# Which of the crystals of space group P-31m that contain oxygen has the wanted band gap

The task is to find, among 12 crystals of space group P-31m that contain oxygen, a crystal with a band gap of 2.897 eV. The tolerance is 0.100 eV. The calculations use PBE in VASP, one candidate at a time.

For each candidate, earlier calculations provide the formation energy. The table collects these values.

```
candidate  formation energy (eV/atom)
Ag5Pb2O6                      -0.4937
Au5Pb2O6                      -0.3004
NiAs2O6                       -1.0621
ScGaCu2O4                     -1.8244
Cu5Pb2O6                      -0.6144
Na5Pb2O6                      -1.1126
BaNb2O6                       -2.8997
AlInCu2O4                     -1.5604
AlGaIn2O4                     -1.7751
BaSb2O6                       -1.9145
MnAs2O6                       -1.2817
CdAs2O6                       -1.2425
```

Earlier results for crystals of space group P-31m that contain oxygen help here. In them, formation energy and band gap mostly move in opposite directions. The choice of candidate follows from this.

The first candidate is BaNb2O6. Its band gap comes out at 3.412 eV. The value is too high. We therefore choose a crystal with a higher formation energy. That crystal is BaSb2O6, with -1.9145 eV/atom. It gives 2.845 eV. This value is close enough to 2.897 eV. The search is complete after two runs.